We want to know at which share of Zn replaced by Mg the mean nearest-neighbour distance of Zn4TeSe3 (Cm) comes to 2.5013 Å, give or take 0.0070 Å. The calculations were done with LDA in VASP. I should say that runs are possible at 0, 37.5, 62.5, 75 and 100 % and at nothing in between.

At 37.5 %, the first calculation gave 2.4682 Å. That is too low, and from one run alone it isn't clear which way to go, so the second run was at 75 %. It gave 2.5029 Å. That meets the target within the tolerance, so there was no need to go further. In all, the search used two runs.